Which biaxial strain in the (001) plane gives Zr3W3C5 (Cm) an in-plane stress of -9.7 GPa, within 0.9 GPa, is determined here by calculations with r2SCAN in VASP 6.6.1. Runs could be performed at -2, -1, +1 and +2 % and at no other settings.

Starting at +1 %, the value obtained is 4.3 GPa. The value so far was too high. Since more stretching needs more tensile stress, the next run moved to -2 %, which gave -9.6 GPa. The result falls within the tolerance, which concluded the search.